Which of 13 crystals that contain indium has a maximum zone-centre phonon frequency without LO shift of 622 cm⁻¹, within 10 cm⁻¹? We calculate the maximum zone-centre phonon frequency without LO shift one candidate at a time with PET-OMat-S+D3(BJ) in UPET 0.3.1.

For each candidate, the mean atomic mass is already available, as shown in the following table.

| candidate | structure | mean atomic mass (u) |
|---|---|---|
| Al2InAs2N | I-4m2 | 55 |
| LiIn5Te8 | C2 | 114 |
| CsRbIn2BrCl5 | Imm2 | 71 |
| Sc5GaInN7 | Cm | 36 |
| In4SbP3 | P-43m | 84 |
| AlIn2As3 | Imm2 | 80 |
| AlInCu2O4 | R-3m | 42 |
| GaIn3Se3S | Cm | 85 |
| Al2InSbAs2 | Imm2 | 73 |
| Y3Sc2InN6 | P2/m | 46 |
| Y2ScInN4 | C2/m | 49 |
| AlGaInSb3 | Cm | 96 |
| In8Se5S3 | Pm | 88 |

Previous results for crystals that contain indium suggest that their maximum zone-centre phonon frequency without LO shift mostly falls as the mean atomic mass rises, being lower where the mean atomic mass is higher. This relation guided which candidates were tried. We begin with GaIn3Se3S, which gives 277 cm⁻¹. This is too low, so a crystal with a lower mean atomic mass comes next: Sc5GaInN7, whose mean atomic mass is 36 u. It gives 644 cm⁻¹. A straight line through the last two results puts the target at a mean atomic mass of about 39 u. Of the remaining candidates, AlInCu2O4 comes closest (42 u), and it gives 738 cm⁻¹. With AlInCu2O4, the result moves away from the target despite the rule of thumb, so the mean atomic mass is not the only factor. The search goes on. With the result too high, the search moves to Y2ScInN4, whose mean atomic mass of 49 u is higher, and obtains 579 cm⁻¹. A linear estimate from the last two results places the target near a mean atomic mass of 47 u, so we take Y3Sc2InN6, the closest remaining candidate at 46 u, which yields 624 cm⁻¹. That places it within the tolerance, and the search concludes after five runs.